## Locating the biaxial strain in the (001) plane at which MgO (rock salt) reached the desired density

The question was at which biaxial strain in the (001) plane the density of MgO (rock salt) would reach 3.443 g/cm³, within 0.007 g/cm³. Calculations with PBE in the unnamed plane-wave code were used to answer it. No settings other than -1.6, -0.8, 0, +0.8 and +1.6 % could be used for the runs.

The first run, at 0 %, gave 3.478 g/cm³. The value obtained so far was too high. Since stretching a crystal usually lowers its density, the next run used +0.8 %, which gave 3.441 g/cm³. The result was therefore close enough to the target of 3.443 g/cm³, and no further runs were made.